Using PBEsol in Quantum ESPRESSO, we calculate the minimum direct gap of 15 crystals of space group F-43m one at a time until one lies within 0.20 eV of 3.17 eV. The geometries used here come from earlier relaxations with PBE.

For guidance we use the mean atomic mass, which is known for all candidates:

| candidate | mean atomic mass (u) |
|---|---|
| HfSiO4 | 45.10 |
| TiSiO4 | 23.32 |
| HfSnO4 | 60.20 |
| MgSc4ZnN4F4 | 28.68 |
| KAgSiF6 | 32.12 |
| RbIO4 | 46.06 |
| SnSiO4 | 35.13 |
| Hf5SnN8 | 80.23 |
| HfTiO4 | 48.39 |
| MgZnRh4O8 | 44.95 |
| NaTiTlF6 | 43.25 |
| ZrSiO4 | 30.55 |
| KNaTiF6 | 24.88 |
| MgZnIn4O8 | 48.35 |
| MoSBr | 69.30 |

Within crystals of space group F-43m, earlier results show that the minimum direct gap is mostly smaller when the mean atomic mass is higher. Candidates are chosen with this in mind.

The search begins with SnSiO4, which gives 2.76 eV. This is too low, so the next candidate has a lower mean atomic mass: ZrSiO4, with 30.55 u. It gives 5.01 eV. Drawing a straight line through the last two results gives a mean atomic mass of about 34.30 u for the target. Next, then, is KAgSiF6 (32.12 u), with 3.23 eV. This is the crystal the search was looking for.